V3Ge (Pm-3n): finding the biaxial strain in the (001) plane that gives the wanted volume per atom

I wanted the biaxial strain in the (001) plane at which V3Ge (Pm-3n) has a volume per atom of 12.3 Å³, to within 0.1 Å³. To find it, I ran LDA in GPAW. The only settings available for runs are -4.5, -3, -1.5 and 0 %.

I began with 0 % and got 12.7 Å³.

The result so far is too high. Since stretching a crystal usually gives it more volume, I moved to -3 %, which gives 12.3 Å³.

This lies within the tolerance, which ends the search after two runs.